**Searching among crystals of space group Fmm2 that contain nitrogen for a prescribed lattice parameter c**

Which of 8 crystals of space group Fmm2 that contain nitrogen has a lattice parameter c of 10.5407 Å, within 0.1000 Å, is examined here with r2SCAN in the unnamed code, the lattice parameter c being calculated for one candidate at a time.

Each candidate's mean atomic mass, already known, is given in the table below.

```
candidate,mean atomic mass (u)
Nb4CN3,53.21
YScAl2In4N8,47.45
Ta2V2C3N,64.23
Nb4C3N,52.71
WMo3N4,65.96
Sc7AlN8,28.36
Ta2V2CN3,64.73
CrW3C2N2,81.94
```

In earlier results for crystals of space group Fmm2 that contain nitrogen, crystals with a higher mean atomic mass were mostly found to have a smaller lattice parameter c, and this was taken into account in choosing the next candidate.

Calculation of Ta2V2C3N as the first candidate yields 10.0610 Å.

This result is too low, so a crystal with a lower mean atomic mass is taken next: Nb4CN3, with a mean atomic mass of 53.21 u. It gives 10.3136 Å.

The last two results, joined by a straight line, indicate a mean atomic mass of approximately 43.30 u. The candidate closest to this, YScAl2In4N8 (47.45 u), gives 12.8356 Å.

Linear estimation based on the previous two results points to a mean atomic mass of about 52.69 u. Accordingly, Nb4C3N, with 52.71 u, is calculated next, giving 10.4954 Å.

This crystal meets the target within the tolerance and is thus the one being looked for.